A minimum direct gap of 2.471 eV, within 0.100 eV, is sought among 15 crystals that contain antimony. Candidates are calculated one after another with HSE06 in VASP. The geometries come from an earlier relaxation with PBE.

Each candidate's mean atomic mass is known beforehand, as listed below.

| candidate | mean atomic mass (u) |
|---|---|
| AlIn2Sb3 (I-4m2) | 104 |
| La2SbClF2 (P4mm) | 79 |
| GaInSbAs (R3m) | 95 |
| Ba3CdSb2O9 (P-3m1) | 61 |
| Na2LiSbI6 (P4/m) | 94 |
| SbF3 (ReO3 type) | 45 |
| TaSbO5 (Pm) | 55 |
| Cs2BiSbO4 (C2) | 83 |
| CaMg2Sb2 (P-3m1) | 66 |
| Cs5Sr2BiSb2 (I4mm) | 129 |
| K2CuSb (Cmcm) | 66 |
| NaMgSb (P4/nmm) | 56 |
| B3SbP2 (P3m1) | 36 |
| Ba2LaSbO6 (R-3) | 63 |
| Li3LaSbP (P3m1) | 52 |

In crystals that contain antimony, the mean atomic mass and the minimum direct gap mostly move in opposite directions, as earlier results show. Those with a higher mean atomic mass thus tend to have a smaller minimum direct gap. This guided the search.

1. The search starts with La2SbClF2. The result is 0.690 eV.
2. The value is too low. The search moves to a lower mean atomic mass. SbF3, with 45 u, gives 2.474 eV.

This is the crystal that was looked for. No further crystals were checked.